Problem: among 13 crystals that contain selenium, find one with an elastic constant C13 within 2.0 GPa of 43.0 GPa. Method: PET-OMat-S, in UPET, calculating one candidate after another.

Before the search, we gather the mean nearest-neighbour distance of each candidate from earlier calculations into a table.

| candidate | structure | mean nearest-neighbour distance (Å) |
|---|---|---|
| In4CdP4Se | R3m | 2.579 |
| CdSe | wurtzite | 2.687 |
| LuTlSe2 | R-3m | 2.960 |
| Pd4Se3S5 | R3 | 2.300 |
| Zn4BeSe5 | I-4m2 | 2.422 |
| NaLi2CuMoSe4 | P-42m | 2.526 |
| Na6ZnSe3S | P6_3mc | 2.678 |
| Ge2SeS | R-3m | 2.764 |
| FeCuSeO | P3m1 | 2.115 |
| Ni3SeS | R32 | 2.274 |
| KVSe2 | R3m | 2.765 |
| TiMoSe2 | P-3m1 | 2.585 |
| GaAgSe2 | I-42d | 2.514 |

Among crystals that contain selenium, a larger mean nearest-neighbour distance mostly goes with a lower elastic constant C13, according to earlier results. This helps us choose the next candidate.

1. Starting with Pd4Se3S5, we find an elastic constant C13 of 68.5 GPa.
2. We are above the target, so we move to GaAgSe2, with a larger mean nearest-neighbour distance of 2.514 Å. Its result is 41.5 GPa.

That matches the target of 43.0 GPa, and the search is complete.